The question here is at which biaxial strain in the (001) plane the volume per atom of Zr2HfTiO8 (C222) reaches 13.925 Å³, within 0.020 Å³. It is answered with PW91 calculations in SIESTA 5.4.2. For this question the available runs cover 0, +1.2, +2.4 and +3.6 % only.

The opening run is made at 0 % and comes out at 13.797 Å³.

The value so far is too low, and since stretching a crystal usually gives it more volume, the next setting to try is +1.2 %, which gives 13.922 Å³.

This meets the target of 13.925 Å³ within the tolerance, and the search is complete.